The aim here is to find the biaxial strain in the (001) plane at which the mean nearest-neighbour distance of Nb8As3P5 (Cm) reaches 2.5775 Å, within 0.0010 Å. Calculations with r2SCAN in the unnamed plane-wave code provide the answer. Because runs can only be performed at 0, +1, +2 and +3 %, the question comes down to choosing among these settings.

Starting at +2 %, the calculation returns 2.5706 Å.

So far the result is too low. Physics offers a guide here: stretching a crystal usually moves its atoms apart. Following that hint, the next run uses +3 % and yields 2.5779 Å. That falls inside the tolerance, which brings the search to a close.